**Search for a chosen band gap among crystals of space group Imm2**

Which of 11 crystals of space group Imm2 has a band gap of 3.112 eV, within 0.070 eV? The band gap is calculated for one candidate at a time, with MS2 in VASP 6.6.1. The geometries come from an earlier relaxation with PBEsol. The table below gives the known mean atomic mass of every candidate.

```
candidate  mean atomic mass (u)
MgZn2O3                   33.84
TaNbSb2                  129.34
AlGaInP3                  50.74
TaNbCrN3                  61.31
Si3Ge2Sn                  58.04
SnSiO4                    35.13
AlGaInSb3                 96.13
Al3In2As5                 68.52
Si3Ge2                    45.90
AlGa2As2N                 55.05
AlGaInAs3                 72.72
```

Earlier results for crystals of space group Imm2 suggest a rule. A higher mean atomic mass mostly comes with a smaller band gap. Candidates were chosen with this in mind. The first calculation, for TaNbSb2, gives 0.000 eV. The result is below the target. So the next candidate has a lower mean atomic mass: SnSiO4, at 35.13 u. It gives 3.116 eV. This crystal is the one sought. The search needed two runs in total.